At which biaxial strain in the (001) plane does the minimum direct gap of KLaTiO4 (P4/nmm) come to 2.614 eV, within 0.005 eV? This is answered with PBEsol in GPAW. Values can be obtained at -2, -1, 0, +1 and +2 %, but not in between.

The first setting is 0 %. It gives 2.561 eV.

This is too low. One run does not show which way to go. So a second run is made at -1 %. It gives 2.586 eV.

A straight line through the last two points crosses the target at about -2.1 %. The run at -2 %, the nearest setting, gives 2.615 eV.

This meets the target of 2.614 eV within the tolerance. The search is complete.